Using PBE in Quantum ESPRESSO, the effective hole mass is calculated for candidates from 11 crystals that contain nitrogen in turn until one lies within 0.050 mₑ of 0.402 mₑ. The band gap of each candidate is known from earlier calculations and is listed below.

```
candidate            band gap (eV)
AlGaPN (I2_12_12_1)           1.79
Sc3GaInN5 (Cm)                1.09
Y4GaN5 (R-3m)                 0.58
InAlN2 (P-6m2)                0.66
Ca3Ga2N4 (C2/c)               1.93
YAlGa4N6 (Cm)                 2.02
Ga2B3PN4 (Imm2)               1.01
Al2GaIn3N6 (P3m1)             0.35
Al3In5N8 (P3m1)               0.34
YSc9Ga2N12 (C2/m)             0.44
GaN (zinc blende)             1.57
```

Among crystals that contain nitrogen, a larger band gap has mostly gone with a larger effective hole mass in earlier results. The choice of candidates follows this trend. The search starts with Y4GaN5, which gives 0.497 mₑ. Above target. Next is YSc9Ga2N12, chosen for its smaller band gap (0.44 eV), with the result 0.354 mₑ. This crystal meets the target, which ends the search.